# Searching crystals that contain zirconium for a chosen effective hole mass

We have 14 crystals that contain zirconium. We want one with an effective hole mass of 1.51 mₑ, give or take 0.04 mₑ. Each candidate is calculated separately with mBJ in VASP. Before these calculations, the structures were relaxed. The method used for that step was r2SCAN.

The next table shows one known value per candidate. It is the minimum direct gap, taken from earlier calculations.

| candidate | structure | minimum direct gap (eV) |
|---|---|---|
| ZrHf2SnS8 | I-42m | 1.89 |
| ZrHf2SnSe8 | I-42m | 1.21 |
| BaSr2Zr3O9 | P-3m1 | 4.44 |
| ZrTiPb2O6 | R3m | 3.35 |
| CaZrIn2O6 | R32 | 4.29 |
| ZrSnO3 | P4mm | 2.90 |
| Sr3Zr2PbO9 | P4/mmm | 2.49 |
| Sr2ZrHfO6 | Fm-3m | 4.71 |
| ZrSiGe2O6 | Pmm2 | 3.25 |
| ZrSnPb2O6 | I4/m | 3.48 |
| ZrGe2O6 | Immm | 2.66 |
| LaZrNO2 | Pmma | 1.79 |
| ZrSn2Pb3O9 | Pmm2 | 3.07 |
| BaZrAl2O6 | P2_1/c | 5.34 |

Earlier results for crystals that contain zirconium show a trend. Those with a larger minimum direct gap mostly have a larger effective hole mass. We use this to guide our choice. Let us begin with ZrTiPb2O6. Its effective hole mass is 0.75 mₑ. This falls short of the target. Next we look for a larger minimum direct gap. We take BaZrAl2O6, whose minimum direct gap is 5.34 eV. It yields 1.80 mₑ. By a straight line through the last two points, the target lies near 4.79 eV in minimum direct gap. Sr2ZrHfO6 (4.71 eV) is nearest and gives 1.49 mₑ. That is a match. The crystal meets the target of 1.51 mₑ, and the search ends after three runs.